The aim is to find, among 11 crystals that contain antimony, one with a volume per atom of 31.39 Å³ (tolerance 0.30 Å³). Candidates are calculated one by one using PET-MAD-S 1.6+D3(BJ) in UPET. The candidates and their previously known mean atomic mass are listed here.

| candidate | structure | mean atomic mass (u) |
|---|---|---|
| AlB5Sb6 | Amm2 | 67.63 |
| BiSb3Te4Se2 | Cm | 124.26 |
| Sb2Te2Se | C2/m | 115.54 |
| AlInSbAs | R3m | 84.62 |
| In2Sb2SeS | Pm | 97.37 |
| Al3Ga3Sb3AsP2 | P31m | 66.02 |
| Sb2TeSI2 | Pmn2_1 | 109.50 |
| Ga3In3Sb2As2P2 | Pmn2_1 | 84.08 |
| In3SbAsP | P3m1 | 95.35 |
| Bi2Sb2Te5S | C2/m | 133.15 |
| SbAsTe2Se | Cm | 106.17 |

For crystals that contain antimony, earlier results link a higher mean atomic mass to a larger volume per atom in most cases, so candidates were chosen with this in mind.

The first candidate is Al3Ga3Sb3AsP2, with a volume per atom of 24.56 Å³. The value is below the target, so Sb2Te2Se is chosen for its higher mean atomic mass of 115.54 u. Its result is 30.82 Å³. Draw a straight line through the last two results. It reaches the target near a mean atomic mass of 120.05 u. The closest remaining candidate is BiSb3Te4Se2 (124.26 u), and it gives 31.42 Å³. As this is close enough to the target of 31.39 Å³, no further crystals were examined.